For PtW (Pmma), we search for the biaxial strain in the (100) plane that yields a mean nearest-neighbour distance of 2.760 Å, allowing a deviation of 0.004 Å. Each trial is a calculation with PBE in GPAW. A run is possible at each of -3, -2, -1 and 0 %, and these are the only settings we can use.

The search opens with a run at -3 %, and the result is 2.678 Å.

The result up to this point is too low. It is known that stretching a crystal usually moves its atoms apart, so the setting has to be shifted accordingly, and with -1 % the calculation gives 2.733 Å.

A straight line through the last two runs reaches the target at about 0.0 %. The nearest available setting is 0 %, and there the result is 2.761 Å.

With this result inside the tolerance, the search stops, having taken three runs in total.

For reference, every run discussed so far is collected in the following table, in the order in which it was carried out.

```json
[
  {"strain (%)": -3, "mean nearest-neighbour distance (Å)": 2.678},
  {"strain (%)": -1, "mean nearest-neighbour distance (Å)": 2.733},
  {"strain (%)": 0, "mean nearest-neighbour distance (Å)": 2.761}
]
```